# Finding the strain along [0001] under uniaxial stress that gives Ba2SrWO6 (R-3) a target volume per atom

The question is at which strain along [0001] under uniaxial stress the volume per atom of Ba2SrWO6 (R-3) reaches 15.88 Å³, within 0.01 Å³. This is answered by calculations with r2SCAN in VASP 6.6.1. The available settings are limited to -0.5, 0, +0.5 and +1 %.

Starting at +1 %, the result is 15.98 Å³.

The value so far is too high. Since stretching a crystal usually gives it more volume, the next run uses 0 %, which gives 15.92 Å³.

A straight line through the last two runs reaches the target at about -0.67 %. The nearest available setting is -0.5 %, which gives 15.88 Å³.

With this, the tolerance is satisfied and the search was stopped.

The table below lists every run mentioned above, in the sequence in which the runs were made.

| strain (%) | volume per atom (Å³) |
|---|---|
| 1 | 15.98 |
| 0 | 15.92 |
| -0.5 | 15.88 |